We look for the pressure that gives Al4GaP5 (Imm2) a lattice parameter b of 19.2165 Å, within 0.0050 Å, using PBEsol calculations in VASP. Keep in mind that calculations are possible at 0, 0.5, 1 and 1.5 GPa only.

At 0 GPa, the first run gives 19.3223 Å. So far the result is too high, and it is known that pressure usually shortens the lattice parameters. The search therefore continues with 1 GPa and obtains 19.2500 Å.

The last two runs, joined by a straight line, point to about 1.46 GPa. At 1.5 GPa, the nearest setting available, the result is 19.2151 Å. Since this is within the tolerance, no further runs are needed. In total the search took three runs.